Among 10 crystals of space group Pmmn, the one with a minimum direct gap of 2.9 eV, within 0.1 eV, is sought. The minimum direct gap is calculated for one candidate at a time, with PBEsol in VASP.

Earlier calculations give the following values of mean nearest-neighbour distance for the candidates.

| candidate | mean nearest-neighbour distance (Å) |
|---|---|
| Pb2SeS | 2.9659 |
| Mg2Zn2OF6 | 1.9757 |
| Ta3AgO8 | 1.9125 |
| Ca2Mg2OF6 | 2.0789 |
| MgCdO2 | 2.1456 |
| Sr2CaWO6 | 2.0726 |
| ZrHfSe4 | 2.6602 |
| K3AuGe4 | 2.8309 |
| Nb2S5 | 2.2529 |
| Ta2Se5 | 2.3815 |

For crystals of space group Pmmn, earlier results indicate that a larger mean nearest-neighbour distance mostly goes with a smaller minimum direct gap. The candidates are chosen with this in mind.

1. The first choice is ZrHfSe4, with a result of 0.1 eV.
2. Too low a value is found. Next comes Mg2Zn2OF6, whose mean nearest-neighbour distance is smaller, at 1.9757 Å. The result is 3.7 eV.
3. The last two results are joined by a straight line. It meets the target near a mean nearest-neighbour distance of 2.1278 Å. So MgCdO2 is taken, at 2.1456 Å, and gives 1.6 eV.
4. By a linear estimate, a mean nearest-neighbour distance of about 2.0404 Å is needed. The closest remaining candidate is Sr2CaWO6 (2.0726 Å). The result is 2.9 eV.

This crystal is accordingly the one looked for, and no further crystals are examined.